# Selection from germanium-doped crystals on the basis of substitution energy

Which of 11 germanium-doped crystals has a substitution energy of 5.6 eV, within 0.1 eV, was determined by calculating the substitution energy of the candidates one by one with rev-vdW-DF2 in VASP 6.6.1. Earlier calculations provide the change in volume per atom for every candidate. These values are given below.

| candidate | crystal structure | defect | change in volume (%) |
|---|---|---|---|
| ZrSe2 | CdI2 type | Ge-doped, cell of 27 atoms | -1.8 |
| HgSe | P3_221 | Ge-doped, cell of 24 atoms | -0.8 |
| SnBiSbTe4 | R3m | Ge-doped, cell of 28 atoms | -2.2 |
| MnPS3 | C2/m | Ge-doped, cell of 30 atoms | 2.0 |
| HfTe2 | CdI2 type | Ge-doped, cell of 27 atoms | -1.9 |
| CrSiTe3 | R-3 | Ge-doped, cell of 30 atoms | 0.2 |
| C | P6_3/mmc | Ge-doped, cell of 36 atoms | 5.4 |
| SbSI | Pnma | Ge-doped, cell of 24 atoms | -0.8 |
| AlB3N4 | Pm | Ge-doped, cell of 32 atoms | 3.0 |
| MoTe2 | P6_3/mmc | Ge-doped, cell of 24 atoms | 2.1 |
| Sb2S3 | C2/m | Ge-doped, cell of 30 atoms | -2.1 |

Among germanium-doped crystals, a larger change in volume per atom has been found in earlier results to go mostly with a higher substitution energy, and the selection was guided accordingly. For Ge-doped MoTe2, the first candidate, the substitution energy was calculated as 3.1 eV. This result is too low, so a crystal with a larger change in volume per atom was chosen next: Ge-doped C, whose change in volume per atom is 5.4 %. It gave 5.5 eV. Since this result lies within the tolerance, the search was concluded with this crystal.